Which biaxial strain in the (0001) plane gives TiSiC2 (P3m1) the mean nearest-neighbour distance we want?

Using PBEsol in GPAW, I look for the biaxial strain in the (0001) plane at which the mean nearest-neighbour distance of TiSiC2 (P3m1) equals 1.9295 Å, within 0.0009 Å. Runs are available at -1, 0, +1 and +2 % and at no other setting.

I start at 0 % and get 1.9371 Å. The current result is too high. I use the fact that stretching a crystal usually moves its atoms apart to choose the side, and run −1 %. The result is 1.9295 Å. This meets the target of 1.9295 Å within the tolerance, and the search stops.